### Matching a target bulk modulus across crystals that contain sodium

We search 11 crystals that contain sodium for one with a bulk modulus of 60.86 GPa, within 5.00 GPa, and calculate each candidate in turn with PBE in the unnamed code. The following table gives the formation energy of the candidates, taken from earlier calculations.

```
candidate,structure,formation energy (eV/atom)
BaNaCuO2,C2/c,-1.5443
NaReO4,I4_1/a,-1.8632
Na2SiO3,Cmc2_1,-2.3407
NaCuAg2I4,P-42m,-0.5633
NaLaHf2O6,Cmmm,-3.1774
K2NaAlAsP,Ima2,-0.5746
NaLi2TlTe3,P4/mmm,-0.4978
Na3BiO4,I-42m,-1.2794
NaSc2AgTe4,P4/mmm,-0.8243
Na7LiSe4,P-43m,-1.0766
NaLaZrTiO6,P2/m,-3.0589
```

The choice of candidates follows earlier results for crystals that contain sodium, in which those with a higher formation energy mostly show a lower bulk modulus. First comes Na7LiSe4, with a result of 24.78 GPa. Since the value is too low, we try NaReO4, which has a lower formation energy (-1.8632 eV/atom). It gives 23.31 GPa. NaReO4 moves the result away from the target, which shows the limits of the formation energy as a guide. We need a higher result, so we take Na2SiO3, with a lower formation energy of -2.3407 eV/atom. The calculation gives 60.93 GPa. This is the crystal we look for, and no further candidates are needed.